Among 13 films with (010) faces, one with an ionisation energy of 5.171 eV within 0.090 eV is sought. PBE calculations in Quantum ESPRESSO, one candidate at a time. Known band gaps of the candidates, taken from earlier calculations, are listed below.

```
candidate          crystal structure                     film  band gap (eV)
CsRbAu2Se2(010)                 Amm2                    3.6 Å           1.31
SiGeO4(010)                 P2_12_12                    7.0 Å           2.74
Zn3HgS4(010)                      Cm                    3.9 Å           2.47
YSc3Ga2In3N9(010)                  –   7 Å, Ga at the surface           0.39
Zn2Cd3Se3S2(010)                  Cm                    6.2 Å           1.69
Zr2SeO3(010)                       –  10 Å, Se at the surface           1.84
Mg3Zn3Se5S(010)                   Cm                    6.2 Å           2.34
GaCuAsCl(010)                     Cc                    7.9 Å           1.15
Al4SbAs3(010)                     Cm                    8.3 Å           1.03
Si2GeN4(010)                  P2_1/m                    6.0 Å           1.56
ZrGeO4(010)                   P2_1/m                    5.6 Å           3.37
GaAlP2(010)                   Pmc2_1                   20.2 Å           1.37
CdSn2Te2Se(010)               P2_1/m                    8.8 Å           0.67
```

Previous results for films with (010) faces mostly pair a larger band gap with a higher ionisation energy, and candidates are chosen accordingly.

Candidate 1 is CdSn2Te2Se(010), with an ionisation energy of 4.746 eV. Since the result falls short, the next pick has a larger band gap: Al4SbAs3(010) at 1.03 eV, yielding 5.199 eV. This crystal is the one looked for, and the search ends here.